## W3MoS8 (P-6m2): finding the biaxial strain in the (0001) plane that gives the wanted minimum direct gap

Here we look for a biaxial strain in the (0001) plane that brings the minimum direct gap of W3MoS8 (P-6m2) to 1.555 eV. The tolerance is 0.010 eV. The runs use LDA in PySCF. We did not relax the structures with the same method. That step was done with PBE+D3(BJ). Keep the available settings in mind. They are -2.25, -1.5, -0.75 and 0 %, and nothing in between.

Our first setting is 0 %. It gives 1.466 eV. Since the first setting was at the end of the list and gave a value that is too low, the remaining settings all lie on one side. We take -0.75 %. The result is 1.556 eV. This is close enough to the target of 1.555 eV, and we stop after two runs. An interpolation between the runs puts exactly 1.555 eV at roughly -0.742 %.